Finding the biaxial strain in the (0001) plane for a target bulk modulus in MgGeN2 (R-3m)

The task is to find the biaxial strain in the (0001) plane that gives MgGeN2 (R-3m) a bulk modulus of 178 GPa. The result may differ from the target by 3 GPa. Each run uses PBEsol in Quantum ESPRESSO. Calculations are available only at -1.5, 0, +1.5 and +3 %.

The first run is at 0 %. It gives 198 GPa. The first value lies above the target. One run cannot tell which way to move. A second run at -1.5 % gives 222 GPa. Drawing a straight line through the last two results gives about +1.2 % for the target. The nearest setting available is +1.5 %. It yields 176 GPa. That meets the target of 178 GPa. No further runs are needed.

All runs from this section appear in the table below. They are given in the order in which they were made.

```
strain (%)  bulk modulus (GPa)
0                          198
-1.5                       222
1.5                        176
```